Our aim was to locate the strain along [001] under uniaxial stress at which Sr2NbAlO6 (P4/mmm) has a minimum direct gap of 2.557 eV, allowing a deviation of 0.009 eV, and we did this through a series of HSE06 calculations in VASP. Only the settings -2, -1, 0, +1 and +2 % were available for runs, and no values between them have been computed.

The first run, at 0 %, gave 2.513 eV.

The result lay too low. To learn which way to move, we ran a second calculation at -2 %, giving 2.426 eV.

The last two runs, joined by a straight line, point to about +1.0 %. At +1 %, the nearest setting we could use, the calculation gave 2.560 eV.

The result matches the target of 2.557 eV within the tolerance, and with three runs made the search was finished.

For reference, every run mentioned above is collected in the following table in the order it was carried out.

```
strain (%)	minimum direct gap (eV)
0	2.513
-2	2.426
1	2.560
```